## A crystal with a given effective hole mass among crystals that contain antimony

Target: an effective hole mass of 0.413 mₑ, within 0.070 mₑ. Candidates: 12 crystals that contain antimony. Each is calculated with PBEsol in Quantum ESPRESSO 7.5, one at a time. The band gap of each candidate is known from earlier calculations:

```
candidate            band gap (eV)
Al3SbAsP (C222_1)              1.0
GaAlSb2 (P-4m2)                0.4
Rb2KAu3Sb2 (R-3m)              1.0
Ga2Sb2As3P (Pm)                0.7
K2Al2Sb2O7 (P-3m1)             3.4
Al7Sb3As4 (R3m)                0.5
GeSb2O6 (P-31m)                1.4
ScSbO4 (I4_1/amd)              2.1
NaSbN2 (R-3m)                  1.6
Li9BiSb2 (Immm)                0.6
CuAgSb2Se4 (Pmn2_1)            0.6
Al3Ga3InSb7 (Cm)               0.4
```

In earlier results for crystals that contain antimony, band gap and effective hole mass mostly rise together. We pick candidates with this in mind. First candidate: ScSbO4. Result: 1.656 mₑ. To bring the value down, a crystal with a smaller band gap is chosen. This is Ga2Sb2As3P (0.7 eV), which gives 0.394 mₑ. This crystal is the one that was looked for.